We search 8 crystals that contain zinc for a band gap of 3.38 eV, within 0.10 eV. The calculations use r2SCAN in VASP. One candidate is done at a time. The geometries come from an earlier relaxation with LDA.

The mean atomic mass of each candidate is already known:

```
candidate           mean atomic mass (u)
MgZn2CdO4 (Pmm2)                   41.43
Li3Zn2SbO6 (C2/m)                  30.78
V2ZnCdO7 (C2)                      35.61
Zn2Cd2TeSe3 (R3m)                  90.01
Zn8Cd2Te5Se4S (Pm)                 86.69
TiZnTeO6 (Cm)                      37.43
TiZn6W (P4/mmm)                    78.00
SrZn2Ag2 (I4/mmm)                  86.82
```

Among crystals that contain zinc, earlier results link the two properties. When the mean atomic mass is higher, the band gap is mostly smaller. The choice follows this. The search begins with TiZn6W, whose band gap is 0.00 eV. Too low. Next comes a crystal with a lower mean atomic mass, Li3Zn2SbO6 (30.78 u). Result: 3.43 eV. This crystal matches the target 3.38 eV. The search stops after two runs.